The task is to tune the biaxial strain in the (001) plane for ZrHf2Ti2N5 (Imm2) until its volume per atom is 10.95 Å³, give or take 0.02 Å³. Each run is a PET-OMAD-S calculation in UPET 0.3.1. Only 0, +1, +2 and +3 % can be used as settings.

Starting at 0 % gives 10.68 Å³. We try +1 % next, because the value is too low and stretching a crystal usually gives it more volume. The run gives 10.82 Å³.

The linear estimate from the last two runs is about +1.9 %. We take +2 %, the closest available setting. The result is 10.96 Å³. Close enough. The search stops after three runs.